**Tuning the in-plane stress of Sb2Se3 (Pnma) through the biaxial strain in the (100) plane**

We ask at which biaxial strain in the (100) plane the in-plane stress of Sb2Se3 (Pnma) reaches 0.84 GPa within 0.20 GPa, and answer this with PBE+D3(BJ) calculations in VASP. We compute this quantity only at -2, -1, +1 and +2 %.

The first run, at +2 %, gives 1.50 GPa. Because more stretching needs more tensile stress and the present value is too high, we choose +1 % as the next setting. It gives 0.78 GPa. With this value inside the tolerance around the target of 0.84 GPa, the search concludes.